I ran PET-MAD-S 1.6+D3(BJ) in UPET to find the share of Ga replaced by Al at which GaInN2 (Cm) reaches a lattice parameter a of 12.34 Å. The tolerance was 0.01 Å. At the moment the only settings I can compute are 0, 33.3, 66.7 and 100 %.

Starting at 33.3 %, I got 12.26 Å.

That lies below the target. A second run at 0 % was needed to find the direction. It gives 12.34 Å. This one is within the tolerance. The search is finished.